For AlGa6As5P2 (R3m), we search for the strain along [0001] under uniaxial stress that brings the transverse strain to 0.439 %, accepting any result within 0.040 %. All runs use GFN1-xTB in tblite. Runs are available at -2, -1, +1 and +2 % and at no other settings.

A first calculation at -1 % returns 0.228 %. The value obtained so far is too low. Since a crystal that is stretched in one direction usually shrinks across it, the next run uses -2 %, which gives 0.466 %.

The result is close enough to the target of 0.439 %, and no further runs are needed. Interpolation between the runs puts the setting for 0.439 % itself at about -1.89 %.